We sought the pressure at which the lattice parameter a of Al2CoNi (P4/mmm) reaches 2.8249 Å, within 0.0020 Å. The lattice parameter a was calculated with EAM in LAMMPS 22 Jul 2025. Only 0, 1.5, 3, 4.5 and 6 GPa are available as settings for the runs.

We started at 0 GPa. This gives 2.8330 Å.

The current result is too high. Because pressure usually shortens the lattice parameters, the search moved to 1.5 GPa, which gave 2.8241 Å.

This is within the tolerance, and the search ends.